Young's modulus of AlCuO2 (R-3m) as a function of share of Al replaced by In

At which share of Al replaced by In does the Young's modulus of AlCuO2 (R-3m) come to 103.9 GPa, within 6.0 GPa? I used PBEsol calculations in VASP to find out. Calculations are possible at 0, 33.3, 66.7 and 100 % only, and at no other setting.

I started at 0 %, which gives 215.2 GPa. The first run was at an extreme setting and gave a value that was too high. Only settings on one side of it remain, so I continued with 66.7 %, which gives 133.8 GPa.

A straight line through the two latest runs points to about 91 %. The nearest available setting is 100 %, where I obtained 100.8 GPa. That result lies close enough to the target of 103.9 GPa, and the search stops after three runs.